I want to know at which pressure the change in volume per atom of Cd2HgSeS2 (P3m1) comes to −1.95 %, within 0.10 %. To find out, I run PBE calculations in VASP. I can only run the calculation at the following settings: 0.5, 1, 1.5 and 2 GPa.

My first run is at 0.5 GPa. The result is −0.99 %. Since I began at an extreme setting and the value was too high, every remaining candidate lies on one side of it. I therefore move to 1 GPa and obtain −1.93 %. The result is close enough to the target, so I end the search after two runs.